Which of 11 crystals of four elements has an effective electron mass of 0.056 mₑ, within 0.010 mₑ? To answer this, the effective electron mass of one candidate after another is calculated with PBEsol+D3(BJ) in GPAW. The geometries of the crystals come from an earlier relaxation with r2SCAN. Earlier calculations provide the minimum direct gap for every candidate. These values are collected in the following table.

```
candidate,structure,minimum direct gap (eV)
MgCd5Se3S3,P3m1,0.796
AlInAg2Te4,I-4,0.536
Al2InAsP2,Imm2,1.149
Ag6SbPSe6,R3,1.170
MgCd5SeS5,P31m,1.216
ZnCd5Se3S3,P3m1,0.568
Cd5PbSe3S3,P3m1,0.829
KLaSn2O6,P4/mmm,2.060
ZnCdSeS,P3m1,0.682
AlInCu2Te4,I-4,0.458
Ga6SbAsP4,C222,0.757
```

Among crystals of four elements, a larger minimum direct gap has mostly gone together with a larger effective electron mass in earlier results, and the search uses this as a guide.

1. For MgCd5SeS5, the first candidate, the result is 0.135 mₑ.
2. To bring the value down toward the target, we move to a smaller minimum direct gap with Cd5PbSe3S3, whose minimum direct gap is 0.829 eV. Its result is 0.198 mₑ.
3. The calculation for Cd5PbSe3S3 did not follow the rule of thumb, as its result lies further from the target. The minimum direct gap is thus only a rough guide, and the search proceeds. As the result exceeds the target, we turn to a crystal with a smaller minimum direct gap, namely AlInAg2Te4 (0.536 eV), which yields 0.064 mₑ.

Its result matches the target of 0.056 mₑ within the tolerance, so the search stops after three runs with this crystal.